Target: a mean nearest-neighbour distance of 2.7427 Å for LuScP2 (P4/mmm), to within 0.0070 Å, by varying the share of P replaced by As. Calculations were done with PBE in VASP 6.6.1. Only 0, 25, 50, 75 and 100 % can be used as settings for the runs.

At 50 % the result is 2.7232 Å. That is too low, and one run does not show which way to go, so we tried 25 % next, which gives 2.7217 Å.

That step went the wrong way, so we tried 75 %, on the other side, which gives 2.7571 Å. 2.7427 Å falls between the results for 50 % and 75 %, two adjacent settings, but neither result is within the tolerance, so no setting qualifies. The best is 75 %, with 2.7571 Å. A straight line between them meets the target at roughly 64 %.